This entry determines the strain along [0001] under uniaxial stress at which the volume per atom of LaYS3 (P3m1) reaches 24.424 Å³, within 0.020 Å³, using PET-OMAD-S calculations in UPET. Runs exist for 0, +1.2, +2.4 and +3.6 % only.

A first calculation at 0 % returns 24.280 Å³.

Given that stretching a crystal usually gives it more volume, and that the present result is too low, the search continues with +2.4 %. The value there is 24.491 Å³.

Drawing a straight line through the two latest results puts the target near +1.6 %. At +1.2 %, the nearest setting, the result is 24.387 Å³.

No setting meets the target. Neighbouring settings +1.2 % and +2.4 % give results on either side of 24.424 Å³, both outside the tolerance. Of the two, +1.2 % comes closest with 24.387 Å³, and a linear interpolation places the target at about +1.6 %.